### The strain along [0001] under uniaxial stress at which V3W4N7 (P3m1) reaches a target density

Calculations with r2SCAN in the unnamed code were used to find the strain along [0001] under uniaxial stress at which V3W4N7 (P3m1) has a density of 12.36 g/cm³, within 0.01 g/cm³. The accessible settings are restricted to -1.6, -0.8, 0, +0.8 and +1.6 %.

The initial run at 0 % resulted in 12.31 g/cm³. So far the result is too low. It is known that stretching a crystal usually lowers its density. The search therefore moves to -1.6 %. There the value is 12.41 g/cm³. A linear estimate from the last two runs places the target near -0.80 %. We used the nearest available setting, -0.8 %, and obtained 12.36 g/cm³. This lies within the tolerance of the target value. No further runs are needed.